The task: find the strain along [010] under uniaxial stress at which the volume per atom of Mg3Sb2As2P2 (Cmm2) comes to 26.517 Å³, within 0.005 Å³. The runs use PBEsol in VASP 6.6.1. The choice of settings is fixed. Calculations can be done at -0.5, 0, +0.5 and +1 %, and at no other values.

The search begins at 0 %, with a result of 26.486 Å³. Our value is too low. Because stretching a crystal usually gives it more volume, the search moves toward +1 %. That run gives 26.546 Å³. The linear estimate from the last two runs is +0.52 %. Nearest to that is +0.5 %, which gives 26.517 Å³. This is within the tolerance. The search ends.